## Searching among crystals that contain sulfur for a crystal with a given band gap

I want to find, among 12 crystals that contain sulfur, one with a band gap of 0.70 eV within 0.09 eV. Each candidate is calculated separately with PBE0 in VASP 6.6.1. The geometries come from a prior relaxation with PBE.

The table lists the mean atomic mass, which I already have for all candidates.

| candidate | structure | mean atomic mass (u) |
|---|---|---|
| InTl2SbS4 | I-42m | 96.70 |
| Pb2TeS | P-4m2 | 143.51 |
| ZnCr2S4 | spinel | 42.52 |
| MgCdHg2Te3S | Pm | 119.09 |
| Cd4TeSe2S | P3m1 | 95.91 |
| Zn4TeSe2S | P3m1 | 72.39 |
| Hg4TeSe2S | P3m1 | 140.00 |
| MnZn4S5 | P3m1 | 47.68 |
| InTl2SbS4 | P-42c | 96.70 |
| K3SbS4 | Cmc2_1 | 45.91 |
| Hg6Se5S | Cm | 135.87 |
| YTaPb2S6 | C2/m | 87.66 |

Earlier results for crystals that contain sulfur show that those with a higher mean atomic mass mostly have a smaller band gap. I use this to choose the next candidate.

For Zn4TeSe2S, my first candidate, I obtain 2.04 eV. The result is above the target. Next I try MgCdHg2Te3S, whose mean atomic mass is higher (119.09 u), and obtain 1.43 eV. Too high. I move to a higher mean atomic mass and choose Hg4TeSe2S (140.00 u), which gives 0.68 eV. This crystal meets the requirement, and the search ends.